To find where the mean nearest-neighbour distance of Al2GaInSbAs3 (Pm) comes to 2.484 Å, within 0.002 Å, we vary the pressure and calculate each setting with PBEsol in VASP 6.6.1. Only the settings 0, 1, 2 and 3 GPa are available for calculation.

We start at 1 GPa and obtain 2.509 Å. The value so far is too high. Since pressure usually brings the atoms closer together, the next run moves to 2 GPa, which gives 2.497 Å. A straight line through the last two runs reaches the target at about 3.1 GPa. The nearest available setting is 3 GPa, and it gives 2.485 Å. That is within the tolerance, so the search stops here.